**The volume per atom of crystals that contain carbon and the search for a target value**

In this section I try to find which of 13 crystals that contain carbon has a volume per atom of 16.17 Å³ to within 0.30 Å³, calculating the volume per atom of one candidate after another with PET-OMat-S+D3(BJ) in UPET.

The mean atomic mass of every candidate is already known and is listed in the table below.

```
candidate	mean atomic mass (u)
Li4SiCS6 (C2)	22
H2C9S2Br2N2 (P-1)	21
C8NCl4 (P-1)	19
Al4SeC2S (I-4)	30
H10C15O2 (P-1)	8
LiC (Immm)	9
CdH6C2 (P2_1/c)	16
H4C8N (P-1)	9
Na4SiCS6 (C2)	27
HfC (zinc blende)	95
TiSiC2 (P3m1)	25
H4CSN2 (Pnma)	10
VBiC2 (P6_3mc)	71
```

Since earlier results for crystals that contain carbon show that a higher mean atomic mass generally comes with a larger volume per atom, this was used as a guide in the search.

Starting with Al4SeC2S, the volume per atom comes out as 15.69 Å³.

This is too low, so the next candidate should have a higher mean atomic mass: VBiC2, with a mean atomic mass of 71 u, which gives 16.23 Å³.

That is within the tolerance, which identifies this crystal as the one being searched for.